**Adjusting the biaxial strain in the (001) plane to obtain a target density for AlNiF5 (Immm)**

Calculations with PBEsol in VASP were used to establish the biaxial strain in the (001) plane at which AlNiF5 (Immm) attained a density of 3.848 g/cm³, with a tolerance of 0.010 g/cm³. The grid of settings comprised -1.6, -0.8, 0, +0.8 and +1.6 % only.

The search began at 0 %, where the value was 3.796 g/cm³.
Because stretching a crystal usually lowers its density, and the result up to that point was too low, −0.8 % was chosen next. It gave 3.851 g/cm³.
The result met the target of 3.848 g/cm³ within the tolerance, so no further runs were made.
The setting at which exactly 3.848 g/cm³ would be reached, interpolated between the runs, was about −0.756 %.